We want the biaxial strain in the (10-10) plane at which NaNbS2 (P6_3/mmc) has a band gap of 1.060 eV, with a tolerance of 0.010 eV. Each run is an HSE06@PBE calculation in GPAW. Before these calculations, the structures had been relaxed with PBE, which is a different method. For this question, the set of allowed settings is fixed: -3, -1.5, 0, +1.5 and +3 %.

The first run, at +1.5 %, gives 0.916 eV. The value is below the target. With only one run we cannot tell which way to move, so we try 0 %. The result is 0.988 eV. The linear estimate from the last two runs is about -1.5 %. At -1.5 %, the nearest available setting, the result is 1.025 eV. A straight line through the last two runs reaches the target at about -2.9 %. The nearest available setting is -3 %, and it gives 1.066 eV. This result is within the tolerance, and the search ends after four runs.